Strain along [1-100] under uniaxial stress as a means to set the density of MoN2 (P6_3/mmc)

This section finds the strain along [1-100] under uniaxial stress at which MoN2 (P6_3/mmc) has a density of 7.17 g/cm³, within 0.01 g/cm³. The runs use r2SCAN in VASP 6.6.1. Values can be obtained at 0, +0.8, +1.6 and +2.4 %, but not in between.

Starting at +2.4 %, the value is 7.14 g/cm³. The next run uses +0.8 % and gives 7.21 g/cm³. This choice follows from the last result, which was too low, and from the fact that stretching a crystal usually lowers its density. A straight line through the last two runs reaches the target at about +1.71 %. The nearest setting available is +1.6 %. It gives 7.17 g/cm³. This lies close enough to the target of 7.17 g/cm³. The search stops after three runs.